**ScB2 (P6/mmm) with the pressure varied to match a required maximum zone-centre phonon frequency without LO shift**

We wanted to find the pressure at which the maximum zone-centre phonon frequency without LO shift of ScB2 (P6/mmm) came to 725.7 cm⁻¹, within 2.0 cm⁻¹, and answered this with PET-MAD-S 1.6 calculations in UPET. Only 0, 1.5, 3 and 6 GPa were open to calculation, so the answer had to be chosen from among these values.

The first run, at 0 GPa, gave 706.1 cm⁻¹. With the first run at the end of the available range and its result too low, every remaining candidate lay on one side. We took 1.5 GPa next and obtained 715.5 cm⁻¹. Drawing a straight line through the last two results, we estimated the target at about 3.1 GPa. We ran at 3 GPa, the nearest available setting, and obtained 724.5 cm⁻¹. This fell within the tolerance, so the search was complete after three runs.